This section searches for the share of La replaced by Y at which LaCuO2 (R-3m) has a lattice parameter c of 17.0006 Å, within 0.0060 Å. The runs use r2SCAN in the unnamed code. Results are available for 0, 33.3, 66.7 and 100 %, and nowhere in between.

A first calculation at 0 % yields 16.8891 Å. A first run at the edge of the range gave a value that was too low. Because settings remain on one side only, 33.3 % is tried next. It gives 16.9450 Å. A straight line through the last two runs reaches the target at about 66 %. The nearest available setting is 66.7 %, which gives 16.9824 Å. Moving the same way, only further, the next run is at 100 % and gives 17.0004 Å. That result is close enough to 17.0006 Å, and the search stops after four runs.